## Screening crystals that contain aluminium for a target elastic constant C12

Which crystal should we pick? The candidates are 10 crystals that contain aluminium. The goal is an elastic constant C12 of 79.8 GPa, within 4.0 GPa. We compute the elastic constant C12 of each candidate separately, with SevenNet-0 in SevenNet 0.13.0. We already know the volume per atom of every candidate from earlier calculations. Here they are.

```
candidate,structure,volume per atom (Å³)
Ba2LiAlO4,P4/mmm,15.56
AlInCdO4,R3m,12.74
AlAuS2,P6_3/mmc,20.11
BaAl2AuGe,I4mm,22.96
AlIn3C2O2,P3m1,15.78
TaAlPb2O6,Fm-3m,12.41
AlCu2Ag,F-43m,13.94
Al2CuPtRu2,P4mm,13.59
Al2FeRu,P4/mmm,12.85
Al5GaAs2N4,P31m,14.50
```

For crystals that contain aluminium, past results show a trend. When the volume per atom is larger, the elastic constant C12 is mostly lower. We let this guide the search.

Candidate one is AlCu2Ag, with a result of 129.7 GPa.

Since the value exceeds the target, the next candidate should have a larger volume per atom. This is Ba2LiAlO4, at 15.56 Å³, which yields 60.2 GPa.

Draw a straight line through the last two results. It puts the target at a volume per atom of about 15.10 Å³. Of the candidates left, Al5GaAs2N4 comes nearest, at 14.50 Å³. It gives 81.0 GPa.

That is our crystal. In total we made three runs.